Problem: determine the strain along [100] under uniaxial stress that gives AgGaS2 (I-42d) a volume per atom of 21.752 Å³ ± 0.006 Å³. Method: HSE06, as run in VASP 6.6.1. For this question, the available settings are 0, +1, +2 and +3 % only.

We begin at 0 %, which yields 21.711 Å³. So far the value is too low. It is known that stretching a crystal usually gives it more volume. The search therefore moves to +2 %, with the result 21.792 Å³.

The last two results, joined by a straight line, meet the target at about +1.0 %. At +1 %, the available setting closest to this, the result is 21.752 Å³. This is within the tolerance, so the search ends.